Which biaxial strain in the (001) plane brings SiO2 (Pna2_1) to the wanted band gap

The question was at which biaxial strain in the (001) plane the band gap of SiO2 (Pna2_1) reaches 5.397 eV, within 0.010 eV. I answered it with PBE+D3(BJ) calculations in VASP. For the geometries, I used structures relaxed with PBE. For the setting itself, the options are limited to -3, -1.5, 0, +1.5 and +3 %.

Starting at 0 %, the calculation gave 5.614 eV. The value was above the target, so I added a run at +3 % to see the direction. That gave 5.402 eV. That was close enough, so the search ended after two runs.